Biaxial strain in the (001) plane required for a given mean nearest-neighbour distance of InP (zinc blende)

At which biaxial strain in the (001) plane does the mean nearest-neighbour distance of InP (zinc blende) equal 2.539 Å, within 0.002 Å? PBEsol calculations in GPAW 26.7.0 are used to answer this. Runs are available at -2, -1, 0, +1 and +2 % and at no intermediate or further settings.

A first run at 0 % results in 2.542 Å. It is known that stretching a crystal usually moves its atoms apart. With the current value too high, this points to -2 % as the next setting. The run gave 2.527 Å. The target lies between the results at -2 % and 0 %, so the next run is at -1 %, between them. It gives 2.534 Å. No available setting meets the target. The neighbouring settings -1 % and 0 % give results on either side of 2.539 Å, both outside the tolerance. 0 % comes closest with 2.542 Å, and linear interpolation places the target at about -0.4 %.